## Finding the pressure that sets the volume per atom of Hf2Nb (P-3m1)

The target is a volume per atom of 20.79 Å³ for Hf2Nb (P-3m1), with a tolerance of 0.03 Å³. The pressure is varied, and each setting is calculated with MACE-MPA-0 in MACE. Only the values 0, 1, 2 and 4 GPa can be sampled in the calculations.

The starting point is 0 GPa. It gives 21.14 Å³.
The value so far is too high. We know that pressure lowers the volume per atom. The next run therefore used 2 GPa. It gave 20.80 Å³.
This meets the target of 20.79 Å³ within the tolerance. The search ends.